The target is a Poisson's ratio of 0.361 for CuI (zinc blende), with a tolerance of 0.001. Runs with PBEsol in Quantum ESPRESSO are made at different values of the pressure until it is met. Runs can be carried out at 0, 0.5, 1 and 2 GPa, and at no other setting.

Starting at 0 GPa, the calculation returns 0.352. The first run used an extreme setting, and its value was too low. Only settings on one side therefore remain. The next run uses 0.5 GPa. It gives 0.359. The right direction is now known, but more is needed. The next run at 2 GPa gives 0.380. The target is enclosed by the runs at 0.5 GPa and 2 GPa. The setting 1 GPa lies between these and is tried next. It yields 0.365. No available setting meets the target of 0.361. The results for 0.5 GPa and 1 GPa lie on either side of it. 0.5 GPa comes closest, at 0.359. Linear interpolation places the target near 0.67 GPa.

For reference, the runs are listed below. The order follows the sequence of the calculations.

| pressure (GPa) | Poisson's ratio |
|---|---|
| 0 | 0.352 |
| 0.5 | 0.359 |
| 2 | 0.380 |
| 1 | 0.365 |